This section describes how I searched 15 crystals of space group Pmmm for a density of 13.8 g/cm³ (within 0.4 g/cm³), computing the density for each candidate in turn with SCAN in VASP 6.6.1. For all candidates, the mean atomic mass is known beforehand. The values are listed below.

\begin{tabular}{lr}
\hline
candidate & mean atomic mass (u) \\
\hline
Fe2CoNi4Pt & 75.1 \\
CaMgSnPBr3 & 64.8 \\
HfTi3Si4 & 54.3 \\
TiTaSi2 & 71.2 \\
Al8Co3Ru5 & 56.1 \\
Hf2RuWN4 & 87.2 \\
TaVSi2 & 72.0 \\
TiVSi2 & 38.7 \\
Fe2CoNi4Pd & 64.0 \\
Al3Ni & 34.9 \\
SiGeSn2O8 & 38.8 \\
TiNbSi2 & 49.2 \\
Ge4Se3S & 69.9 \\
TiMoSi2 & 50.0 \\
Ru3W & 121.8 \\
\hline
\end{tabular}

Among crystals of space group Pmmm, a higher mean atomic mass has mostly gone with a higher density in earlier results, and I chose candidates accordingly.

1. The first candidate is SiGeSn2O8, whose density comes out as 6.2 g/cm³.
2. Because this is too low, I picked Fe2CoNi4Pt next, with a higher mean atomic mass (75.1 u). The calculation yields 11.0 g/cm³.
3. A straight line through the last two results puts the target at a mean atomic mass of about 96.3 u. Of the remaining candidates, Hf2RuWN4 comes nearest (87.2 u), and it gives 13.6 g/cm³.

The search therefore ends here, with this crystal as the one sought.